**The maximum zone-centre phonon frequency without LO shift of crystals of two elements and the search for a target value**

A maximum zone-centre phonon frequency without LO shift of 341 cm⁻¹ is wanted, within 9 cm⁻¹. The candidates are 12 crystals of two elements. Each is calculated in turn, with revTPSS in VASP 6.6.1.

Earlier calculations give the following values of volume per atom for the candidates.

```
candidate    structure  volume per atom (Å³)
TiBe         CsCl type                 12.35
YAs          rock salt                 24.34
RuSi2         fluorite                 14.87
PdPt            P4/mmm                 14.75
InAs       zinc blende                 28.65
NiSi2         fluorite                 12.94
TiGe       zinc blende                 24.25
CaO          rock salt                 14.06
LuTe         rock salt                 26.77
CdS           wurtzite                 25.76
AlRu         CsCl type                 13.25
SiGe       zinc blende                 21.54
```

For crystals of two elements, earlier results indicate that a larger volume per atom mostly goes with a lower maximum zone-centre phonon frequency without LO shift. The candidates are chosen with this in mind.

A first calculation is made for LuTe. It gives 153 cm⁻¹. The result is too low. A smaller volume per atom is therefore sought. RuSi2 is chosen (14.87 Å³), and it gives 276 cm⁻¹. This is too low. So a crystal with a smaller volume per atom is taken next: TiBe, with 12.35 Å³. It gives 498 cm⁻¹. A linear estimate points to a volume per atom of about 14.13 Å³. Among the remaining crystals, CaO is closest (14.06 Å³). For it, 304 cm⁻¹ is found. From a straight line through the last two results, about 13.73 Å³ is expected for the volume per atom. AlRu is nearest among those left, with 13.25 Å³. It gives 327 cm⁻¹. The value is too low. The next candidate, NiSi2, has a smaller volume per atom (12.94 Å³). For it, 340 cm⁻¹ is obtained. This crystal is accordingly the one looked for, and no further crystals are examined.